**Finding a crystal with a set effective electron mass among crystals that contain oxygen**

This search asks which of 10 crystals that contain oxygen has an effective electron mass of 0.25 mₑ, within 0.02 mₑ. We calculate the effective electron mass with SCAN in VASP, one candidate at a time. The calculations start from structures already relaxed with r2SCAN.

The following table lists the minimum direct gap for each candidate, taken from earlier calculations.

| candidate | structure | minimum direct gap (eV) |
|---|---|---|
| Ga2O3 | C2/m | 2.850 |
| CdSnO3 | Cm | 0.614 |
| KBe2BH2O3 | R32 | 5.561 |
| Mg2ZrHfO6 | Fm-3m | 1.371 |
| Hf3GeO8 | P312 | 5.064 |
| NaLaSn2O6 | P4/mmm | 2.931 |
| ZrHfGe2O8 | Pm | 4.563 |
| HfGeO4 | R-3m | 4.997 |
| HfO2 | C2/m | 5.717 |
| BaSnO3 | I4/m | 2.090 |

The search draws on a trend from earlier results: crystals that contain oxygen with a larger minimum direct gap mostly have a larger effective electron mass.

The search begins with Hf3GeO8, which gives 0.68 mₑ. The result exceeds the target. We pick ZrHfGe2O8, with a smaller minimum direct gap of 4.563 eV, and obtain 0.78 mₑ. Against the rule of thumb, ZrHfGe2O8 lands further from the target. The minimum direct gap alone does not decide the outcome. Since the value is too high, we move to a smaller minimum direct gap and calculate NaLaSn2O6 (2.931 eV), which yields 0.24 mₑ. That matches the target of 0.25 mₑ within the tolerance, and the search ends after three runs.